The question here is at which thickness of a hydrogen-capped film with (101) faces the ionisation energy of C (I4/mmm) reaches 3.195 eV, within 0.030 eV. We answer it with LDA calculations in GPAW 26.7.0. Only a fixed set of settings is available for runs, namely 4.3, 6.5, 8.6 and 10.8 Å.

The first result, at 4.3 Å, is 3.849 eV. The first run already used the setting at one end of the range, and the result came out too high. That leaves only the settings on one side, so the next run uses 8.6 Å, which gives 3.295 eV.

Right direction, but still short of the target. We continue to 10.8 Å and get 3.180 eV. This falls inside the tolerance, so the search is finished.